Calculations with r2SCAN in the unnamed code, made for one candidate at a time, are used to identify which of 9 crystals that contain scandium has an effective electron mass of 0.7 mₑ, within 0.1 mₑ. Earlier calculations give the minimum direct gap of each candidate, as listed below.

| candidate | minimum direct gap (eV) |
|---|---|
| KScTi2O6 (Amm2) | 3.5 |
| ScInN2 (Pmn2_1) | 1.9 |
| YScV2O8 (I-4) | 2.9 |
| Sc4AlN5 (C2/m) | 1.7 |
| LuScAlBiO6 (R3) | 3.0 |
| ScAlO3 (I4/mcm) | 3.2 |
| La2ScAlO6 (R3) | 4.6 |
| BaSc2ZrO6 (R32) | 3.6 |
| ScAl2Cu3O6 (C2/m) | 2.4 |

For crystals that contain scandium, earlier results indicate that the effective electron mass is mostly larger where the minimum direct gap is larger. This trend guides the choice.

For the first candidate, ScInN2, the effective electron mass comes out as 0.3 mₑ. Because the last result is too low, ScAl2Cu3O6 is chosen next for its larger minimum direct gap, 2.4 eV. It yields 0.7 mₑ. That crystal meets the target of 0.7 mₑ, and the search stops here.